Screening crystals that contain aluminium for a crystal with a given density

The aim is to find which of 13 crystals that contain aluminium has a density of 9.6 g/cm³ within 0.2 g/cm³. Calculations with HSE06 in the unnamed code treat the candidates one after the other. For every candidate, the mean atomic mass is already known and appears in the table below.

| candidate | structure | mean atomic mass (u) |
|---|---|---|
| Zn2AlCu5 | I4/mmm | 59 |
| Al4Ni3Ag | Cmmm | 49 |
| AlIn5As3N3 | P3m1 | 72 |
| AlAgTe2 | P3m1 | 98 |
| AlIrO4 | I4_1md | 47 |
| Al4GaIr5 | P4/mmm | 114 |
| Zn3Al | Cu3Au type | 56 |
| Zr3Al3PdRh2 | P-62m | 74 |
| TiAlAg2 | Cmcm | 73 |
| AlGa3As3N | P3m1 | 59 |
| Al8AgAu4Pt3 | P1 | 106 |
| Al3Rh | P6_3/mmc | 46 |
| Al2CoIr | Heusler | 76 |

In earlier results for crystals that contain aluminium, crystals with a higher mean atomic mass mostly show a higher density. The search relies on this trend. Al3Rh comes first, with a calculated density of 5.1 g/cm³. Since the result is too low, the next candidate has a higher mean atomic mass. Al2CoIr (76 u) gives 10.2 g/cm³. A linear estimate from the last two results places the target near a mean atomic mass of 72 u. The nearest remaining candidate, AlIn5As3N3 with 72 u, yields 5.9 g/cm³. The result lies below the target, which points to Zr3Al3PdRh2 with its higher mean atomic mass of 74 u. It yields 7.2 g/cm³. The results to date and the search rule narrow the mean atomic mass of the wanted crystal to the range from 74 u to 76 u. No candidate that we have not yet tried falls within it, so the search stops after four runs. The closest value comes from Al2CoIr, at 10.2 g/cm³.